Among 13 crystals that contain cadmium, we look for one with a band gap of 6.20 eV, within 0.10 eV. The band gap is calculated with PBE0@PBE using GPAW, for one candidate after another. These calculations start from structures that had been relaxed with LDA, not with the method used for the values themselves. For each candidate we already know the mean atomic mass, as the following table shows.

| candidate | structure | mean atomic mass (u) |
|---|---|---|
| CaCdSi2O6 | C2/c | 30.47 |
| Ga2CdTe4 | I-4 | 108.89 |
| Zn5CdHg2Se8 | Pm | 92.02 |
| In2Cd3GeO8 | Cm | 54.82 |
| MgZn2CdO4 | P4mm | 41.43 |
| Zn2CdO3 | P3m1 | 48.53 |
| In2CdTe4 | I-4 | 121.78 |
| Zn3BeCd4Te8 | Pm | 104.72 |
| Sr2CdWO6 | I4/m | 56.75 |
| Cd8SeS7 | P3m1 | 75.17 |
| Zn3CdSe3S | R3m | 72.19 |
| Zn5CdO6 | Cm | 44.61 |
| ZnCdHgS3 | Imm2 | 79.09 |

Earlier results for crystals that contain cadmium show that those with a higher mean atomic mass mostly have a smaller band gap, and this guides the choice of candidates.

1. We begin with Zn5CdHg2Se8. Its band gap comes out as 2.08 eV.
2. That is too low, so the next candidate should have a lower mean atomic mass: CaCdSi2O6, at 30.47 u. It gives 6.24 eV.

With this result the search ends: this crystal is the one that was looked for.